## Solution sheet: effective electron mass of crystals that contain chlorine

We look for a crystal with an effective electron mass of 0.47 mₑ, allowing 0.02 mₑ. There are 12 candidates, all crystals that contain chlorine. The calculations use r2SCAN in GPAW 26.7.0, one candidate at a time. The table below gives the band gap for each candidate. The values come from earlier calculations.

```
candidate            structure  band gap (eV)
Bi2Cl5F                 I4/mmm          1.585
KPbCl3        cubic perovskite          2.377
Cs2TeI3Cl3                Fmm2          1.885
CdHClO                  P6_3mc          3.096
Cs2GeSnCl6                  Pm          3.810
Rb2NaSbCl6               Fm-3m          3.383
ScAg3Cl4F2              I4/mmm          3.021
CsCuCl2                 P4/nmm          1.912
Cs2SnPbBrCl5              I4mm          1.506
Ca6P3Br2Cl                P31m          2.322
LiScAg2Cl6               Fm-3m          2.199
Cs3TlSn2Cl12             P-4m2          3.141
```

For crystals that contain chlorine, those with a larger band gap mostly have a larger effective electron mass. This guides the choice. Ca6P3Br2Cl is calculated first. Its effective electron mass is 0.79 mₑ. Too high. Next is Cs2TeI3Cl3, whose band gap is smaller (1.885 eV). The result is 0.48 mₑ. This is the crystal we were looking for.